At what strain along [11-20] under uniaxial stress does the volume per atom of TaCo6W (P-6m2) come to 11.274 Å³? A result within 0.010 Å³ is accepted, and each run is made with PBEsol in VASP. Only a limited set of settings is available for the calculations, namely -1.2, 0, +1.2 and +2.4 %.

First, the calculation is carried out at 0 %. The result is 11.309 Å³. The next setting is fixed by the observation that stretching a crystal usually gives it more volume. As the present value is too high, the run is made at −1.2 %. It gives 11.247 Å³. The search is ended without success. Although 11.274 Å³ is bracketed by the results for −1.2 % and 0 %, both lie outside the tolerance. The best available setting is −1.2 %, with 11.247 Å³, while interpolation suggests that the target would be reached at about −0.7 %.